The task is to find, among 12 crystals that contain zirconium, one with a volume per atom of 16.70 Å³, give or take 0.60 Å³. Each candidate is calculated in turn with PBE in the unnamed plane-wave code.

The mean atomic mass of each candidate is known in advance, as the table shows:

| candidate | mean atomic mass (u) |
|---|---|
| ZrS2 (P4/mmm) | 51.78 |
| ZrB4C (Amm2) | 24.41 |
| ZrWSe3 (P-3m1) | 102.40 |
| ZrTa3 (P6_3/mmc) | 158.52 |
| Zr7B (P-3m1) | 81.17 |
| CaZr2N2 (P4/mmm) | 50.11 |
| ZrTeBr (P-6m2) | 99.58 |
| ZrPd3Ge2 (P4/mmm) | 92.62 |
| ZrTa3Nb (Pm-3m) | 145.40 |
| Zr3Ti2C5 (I4/mmm) | 42.95 |
| Zr3AlN4 (P-43m) | 44.59 |
| Zr3S2 (R32) | 67.56 |

In earlier results for crystals that contain zirconium, those with a higher mean atomic mass mostly had a larger volume per atom. This rule shapes which candidate comes next.

1. Starting with ZrTa3Nb, we get 22.41 Å³.
2. The result is too high. The next pick is ZrWSe3, with a lower mean atomic mass of 102.40 u. It returns 24.52 Å³.
3. Against expectation, the result for ZrWSe3 drifts away from the target. So the mean atomic mass is only part of the picture. The search carries on. With the result above the target, we try Zr3AlN4, whose mean atomic mass of 44.59 u is lower. Its result is 14.21 Å³.
4. A straight line through the last two results puts the target at a mean atomic mass of about 58.55 u. Of the candidates left, ZrS2 comes nearest, at 51.78 u. It gives 26.77 Å³.
5. This is above the target. A candidate with a lower mean atomic mass should help, and CaZr2N2 has one, at 50.11 u. Its result is 17.05 Å³.

This crystal matches 16.70 Å³ closely enough. The search is over.